This search runs through 9 crystals that contain indium, one calculation at a time, until one has a mean nearest-neighbour distance of 2.16 Å, within 0.02 Å. All calculations use PET-OMat-S in UPET 0.3.1. Each candidate comes with a known mean atomic mass, as listed here.

| candidate | mean atomic mass (u) |
|---|---|
| InB3N4 (P-43m) | 25.41 |
| YAlIn2N4 (P3m1) | 50.19 |
| Nb6InCd (Pm-3) | 98.08 |
| Y2Sc2InN5 (R3m) | 45.26 |
| Al3InN4 (I4/mmm) | 31.47 |
| Sc3InN4 (Pm-3m) | 38.21 |
| AlGaIn2O6 (P-6m2) | 42.23 |
| ZnInNiSb (P3m1) | 90.16 |
| AlGa2InS6 (Cm) | 47.36 |

For crystals that contain indium, earlier results suggest a useful rule: where the mean atomic mass is higher, the mean nearest-neighbour distance is mostly larger too. This helps decide which candidate to try. The first candidate is Nb6InCd, whose mean nearest-neighbour distance comes out at 2.74 Å. Too high, so we move to a lower mean atomic mass. The choice is YAlIn2N4, whose mean atomic mass is 50.19 u, and its result is 2.09 Å. The result is below the target. Turning to a crystal with a higher mean atomic mass, we pick ZnInNiSb (90.16 u) and get 2.59 Å. After three runs, the search comes up empty. The results point to a mean atomic mass somewhere between 50.19 u and 90.16 u for the wanted crystal, but no remaining candidate has one there. The nearest was YAlIn2N4, at 2.09 Å.